This entry searches 14 crystals that contain titanium for a bulk modulus of 40.3 GPa within 1.0 GPa, calculating one candidate at a time by PBE+D3(BJ) in GPAW 26.7.0.

From earlier calculations, the candidates have the volumes per atom shown here.

| candidate | volume per atom (Å³) |
|---|---|
| TiS2 (Pa-3) | 17.4 |
| ZrTiS6 (Pm) | 19.0 |
| ZrTiCl8 (P2) | 25.9 |
| TiPtS4 (P2/m) | 18.2 |
| TiS3 (P2_1/m) | 17.7 |
| TiAsCl (P3m1) | 20.3 |
| TiSnS4 (P-3m1) | 20.4 |
| TiPbI6 (R3) | 38.3 |
| TiSnF8 (Cmmm) | 13.1 |
| TiS2 (CdI2 type) | 17.9 |
| TiS2 (P6_3/mmc) | 18.3 |
| TiPbCl6 (R3) | 27.2 |
| HfTiS4 (P-3m1) | 19.9 |
| ZrTiSe4 (P-3m1) | 22.2 |

I choose candidates with the help of earlier results for crystals that contain titanium: in these, the volume per atom and the bulk modulus mostly move in opposite directions, so a larger volume per atom points to a lower bulk modulus. TiS2 (P6_3/mmc) comes first and gives 49.6 GPa. Too high. I therefore pick TiSnS4, whose volume per atom is larger at 20.4 Å³, and obtain 41.6 GPa. That is too high, so I turn to a crystal with a larger volume per atom: ZrTiSe4, whose volume per atom is 22.2 Å³. It gives 40.4 GPa. This is the crystal I was looking for.